Target: a formation energy of −1.4895 eV/atom, within 0.0800 eV/atom, among 12 crystals that contain zinc. Each candidate is calculated separately with AM05 in SIESTA. Each candidate's mean atomic mass is already available. The list:

```
candidate            mean atomic mass (u)
MgZnO2 (R-3m)                       30.42
Zn2TeS (P-4m2)                      72.60
ZnSiBiP (R3m)                       83.35
Zn4Se3S (P3m1)                      66.31
Mg3ZnSe4 (P-43m)                    56.77
MnZnS2 (Cm)                         46.11
Zn2GeO4 (I-42m)                     38.20
ZnPbS2 (R-3m)                       84.17
Mg3ZnSn2O8 (R-3m)                   35.98
Mg2Zn2SiSnO8 (Imm2)                 32.44
LiZn3Ag4 (Im-3m)                    79.32
Zn4Te2SeS (C2/m)                    78.47
```

For crystals that contain zinc, previous results show the formation energy is mostly higher where the mean atomic mass is higher. We use this to pick the next candidate. Candidate 1 is ZnSiBiP, with a formation energy of 0.3179 eV/atom. The result is above the target, so the next candidate should have a lower mean atomic mass. Mg3ZnSn2O8 has 35.98 u and comes out at −2.0243 eV/atom. A straight line through the last two results puts the target at a mean atomic mass of about 46.80 u. Among the remaining candidates, MnZnS2 comes nearest, at 46.11 u. It gives −0.5834 eV/atom. A linear estimate from the two most recent results suggests a mean atomic mass of approximately 39.74 u. The nearest remaining candidate is Zn2GeO4, with 38.20 u, which yields −1.4710 eV/atom. This crystal fits the target of −1.4895 eV/atom. The search ends here.